Search among films that contain aluminium for a given work function

Which of 11 films that contain aluminium has a work function of 4.002 eV, within 0.040 eV? The work function is calculated with PBEsol in VASP 6.6.1, one candidate at a time.

The mean nearest-neighbour distance of each candidate, taken from earlier calculations, is listed below.

```
candidate        crystal structure                     film  mean nearest-neighbour distance (Å)
AlCo(10-10)                   R-3m                    6.2 Å                                2.396
Al3Ir(11-20)                  R-3m                    4.3 Å                                2.586
Ti3Al2Ga(100)                 C2/m                    8.4 Å                                2.748
TiAl2Ni3(11-20)              P-3m1                    4.1 Å                                2.405
TiAlRu2(110)               Heusler                    4.3 Å                                2.473
AlGaInN3(11-20)               P3m1                    9.1 Å                                1.934
Al2CoNi(110)                P4/mmm                    4.0 Å                                2.455
ZrAlNi(10-10)                P-62m                    5.9 Å                                2.513
ZnAl2(10-10)             CdI2 type                    7.3 Å                                2.658
Mg3Sc3Al2(111)                   –  10 Å, Mg at the surface                                3.007
Y2AlSi2Sn(010)                C2/m                    4.2 Å                                2.665
```

Previous results show that, for films that contain aluminium, the mean nearest-neighbour distances and work functions mostly move in opposite directions: a larger mean nearest-neighbour distance goes with a smaller work function. The choice was made accordingly.

The first candidate is AlGaInN3(11-20). Its work function comes out as 4.786 eV. Since the result is too high, AlCo(10-10) follows, its mean nearest-neighbour distance being larger at 2.396 Å. It gives 4.358 eV. Linear estimate: mean nearest-neighbour distance about 2.780 Å. The closest remaining candidate is Ti3Al2Ga(100), at 2.748 Å. Result: 4.005 eV. The crystal sought is therefore this one. No further candidates were examined.